For Ga2O3 (R-3c), we look for the share of Ga replaced by Al giving a lattice parameter a of 4.9086 Å, accepting results within 0.0100 Å. The calculations use PBE in the unnamed code. The workflow supports runs at the following settings only: 0, 25, 50, 75 and 100 %.

The search begins with a run at 75 %. The result is 4.8710 Å.

Since the value is too low and one run gives no sense of direction, 100 % is tried next. The result is 4.8088 Å.

A straight line through the last two runs reaches the target at about 60 %. The nearest available setting is 50 %, which gives 4.9335 Å.

The workflow reports no suitable setting. The target, 4.9086 Å, falls between the results of the adjacent settings 50 % and 75 %, and neither is within the tolerance. 50 % is the closer, giving 4.9335 Å. A linear estimate puts the crossing at about 60 %.

All runs from this workflow are summarised in the following table, in order of execution.

| share replaced (%) | a (Å) |
|---|---|
| 75 | 4.8710 |
| 100 | 4.8088 |
| 50 | 4.9335 |